In this exercise, we look for the biaxial strain in the (0001) plane at which AlGaIn2O6 (P-6m2) has a band gap of 1.82 eV, to within 0.02 eV. The calculations use MS2 in GPAW 26.7.0. The structures used here come from an earlier relaxation with PBEsol. Keep in mind that runs exist for 0, +1.2, +2.4 and +3.6 % only.

At 0 %, the first calculation gives 2.05 eV. With +1.2 %, the next run gives 1.96 eV. This is the only direction left, because the first run used the last setting at one end of the range and its value was too high. A straight line through the last two runs reaches the target at about +3.1 %. The nearest available setting is +3.6 %, which gives 1.77 eV. One of the runs at +1.2 % and +3.6 % is above the target and the other below, so we go to +2.4 % in between. The result is 1.86 eV. So +2.4 % and +3.6 % bracket the target of 1.82 eV, yet neither result is close enough. The nearer one is +2.4 %, giving 1.86 eV. If we draw a straight line between the two results, it reaches the target at roughly +2.9 %.